**Ba3ZrTi2O9 (Cmm2): lattice parameter a against pressure**

Problem: find the pressure for which the lattice parameter a of Ba3ZrTi2O9 (Cmm2) equals 5.67 Å within a tolerance of 0.01 Å. Calculations use PET-OMat-S in UPET 0.3.1. Consider only 0, 2.5, 5, 7.5 and 10 GPa, since runs at any other setting are not possible here.

At 7.5 GPa, the calculation yields 5.69 Å. With the value too high, the next setting is chosen on the side indicated by the fact that pressure usually shortens the lattice parameters. This is 10 GPa, and the result is 5.67 Å. Since this agrees with the target 5.67 Å within the tolerance, the search stops here.